Searching among crystals that contain carbon for a given density

The question addressed here is which of 13 crystals that contain carbon has a density of 13.89 g/cm³, within 0.30 g/cm³. The density is calculated with vdW-DF-C09 in SIESTA 5.4.2 for one candidate at a time.

Already known for each candidate is the mean atomic mass, which the following table lists.

```
candidate    structure  mean atomic mass (u)
Si3CO8            C2/m                  18.7
Hf5Al2C3          R-3m                  98.2
MoC            WC type                  54.0
TiC        zinc blende                  29.9
TaC            WC type                  96.5
Zr5C2N3           R-3m                  52.2
GeSiC2           P-6m2                  31.2
Ge4Sn7C3           R3m                  82.7
Sn5C3            P-43m                  78.7
Li3SnC2           Imm2                  27.3
MoC        zinc blende                  54.0
Sc2BC2          I4/mmm                  24.9
CaCO3             R-3c                  20.0
```

The choice of candidates is guided by earlier results for crystals that contain carbon, in which the density is mostly higher where the mean atomic mass is higher. For the first candidate, MoC (WC type), the result is 8.73 g/cm³. The result lies below the target, so the next candidate should have a higher mean atomic mass. This is TaC, whose mean atomic mass is 96.5 u, and it yields 14.07 g/cm³. The search therefore ends with this crystal, which matches the target of 13.89 g/cm³ after two runs.